### Band gap across crystals of space group P2: looking for a match to the target

This entry follows a search among 13 crystals of space group P2 for a band gap of 0.440 eV, to within 0.100 eV. Each candidate was calculated in turn with PBE in GPAW. Be aware that the structures were not relaxed with the same method. The relaxation was done earlier with PBEsol. We already know the mean atomic mass for all candidates, as shown below.

| candidate | mean atomic mass (u) |
|---|---|
| Pb3SbP | 154.9 |
| InAu9Sn2 | 177.1 |
| Y2TaNbO8 | 48.3 |
| ZnCdWMoO8 | 48.8 |
| ZnCdMo2O8 | 41.5 |
| ZnCdW2O8 | 56.1 |
| HfSiO4 | 45.1 |
| WGePbO6 | 62.2 |
| PdPtTe2Se2 | 119.1 |
| Si4GeSn3 | 67.6 |
| Zr2TiMoSi8 | 45.9 |
| ZnHgS2 | 82.5 |
| HfSn3O8 | 55.2 |

Among crystals of space group P2, a higher mean atomic mass has mostly gone with a smaller band gap in earlier results, and the search uses this.

First in line is ZnCdW2O8. Its band gap is 2.907 eV. That is too high, so a crystal with a higher mean atomic mass comes next: Pb3SbP, with a mean atomic mass of 154.9 u. It gives 0.000 eV. Too low, so we looked for a lower mean atomic mass. The choice is PdPtTe2Se2, whose mean atomic mass is 119.1 u, and the result is 0.000 eV. The result lies below the target. We therefore moved to a lower mean atomic mass and tried ZnHgS2 (82.5 u), which gives 0.451 eV. The search is finished: this is the crystal that was sought, found after four runs.